## Finding the biaxial strain in the (001) plane that gives CaTe (rock salt) the wanted density

The question for CaTe (rock salt) is which biaxial strain in the (001) plane puts its density at 4.53 g/cm³, allowing 0.01 g/cm³ either way. We find out with PBEsol calculations in VASP. Calculations were possible only at -1, 0, +1 and +2 %.

We start at 0 %, which gives 4.46 g/cm³.

The value so far is too low. Since stretching a crystal usually lowers its density, the next setting should lie on the side that corrects this, so we try −1 %, which gives 4.53 g/cm³. That is close enough to the target of 4.53 g/cm³, and the search stops after two runs.